The task is to find, among 13 crystals that contain aluminium, one with a band gap of 0.59 eV, within 0.10 eV. Candidates are calculated one by one with vdW-DF-C09 in SIESTA 5.4.2. The crystal structures were relaxed beforehand with a different method, PBE. Candidates and their known mean atomic mass:

| candidate | structure | mean atomic mass (u) |
|---|---|---|
| AlGaInAs3 | P3m1 | 72.7 |
| AlInO3 | R3m | 38.0 |
| Sc5Al3N8 | Pm | 26.1 |
| ScAlBN3 | P3m1 | 20.8 |
| Sc3Al2N5 | C2/m | 25.9 |
| AlCoNi | half-Heusler | 48.2 |
| Al2Ga3As5 | R3m | 63.8 |
| Al2O3 | R-3c | 20.4 |
| AlGaCu2O4 | P-3m1 | 36.0 |
| AlCoAgPt | P4mm | 97.2 |
| La2LuAlO6 | Pm | 57.6 |
| LaYAl2O6 | P-3m1 | 37.8 |
| Zr4Al2CN | P-3m1 | 55.6 |

In crystals that contain aluminium, the band gap is mostly smaller where the mean atomic mass is higher. Earlier results show this, and we use it to choose.

For Al2O3, the first candidate, the calculation gives 5.85 eV.

The result is above the target. So the next pick is AlCoAgPt, with a higher mean atomic mass of 97.2 u. It gives 0.00 eV.

The last result is too low. So a crystal with a lower mean atomic mass is next: AlGaInAs3, with 72.7 u. It gives 0.00 eV.

The result is below the target. So the next pick is Al2Ga3As5, with a lower mean atomic mass of 63.8 u. It gives 0.55 eV.

The result is within the tolerance. The search ends with this crystal.